A wanted elastic constant C11 and where to find it among crystals with the zinc-blende structure that contain tellurium

Our task is to find, among 9 crystals with the zinc-blende structure that contain tellurium, a crystal with an elastic constant C11 of 72.02 GPa, within 1.00 GPa. Each candidate is calculated in turn with PBEsol, using VASP. From earlier calculations we already know the mean nearest-neighbour distance of each candidate, as listed in the following table.

```
candidate  mean nearest-neighbour distance (Å)
MnTe                                    2.7041
BeTe                                    2.4301
CuTe                                    2.5081
AgTe                                    2.6846
CdTe                                    2.8117
CaTe                                    3.0377
MgTe                                    2.7889
HgTe                                    2.8222
ZnTe                                    2.6276
```

For crystals with the zinc-blende structure that contain tellurium, earlier results suggest that the mean nearest-neighbour distance and the elastic constant C11 tend to move in opposite directions: a larger mean nearest-neighbour distance mostly comes with a lower elastic constant C11. This helps us choose among the candidates.

The search opens with CaTe, whose calculated elastic constant C11 is 28.33 GPa. Since the value is too low, the search turns to a smaller mean nearest-neighbour distance, choosing AgTe (2.6846 Å). It gives 52.80 GPa. As the last result is too low, we pick BeTe, whose mean nearest-neighbour distance of 2.4301 Å is smaller, and find 99.93 GPa. By a linear estimate from the last two results, the target should lie at a mean nearest-neighbour distance of about 2.5808 Å. The candidate left that comes nearest is ZnTe, with 2.6276 Å, and its result is 72.08 GPa. That falls within the tolerance, so the search ends here with this crystal after four runs.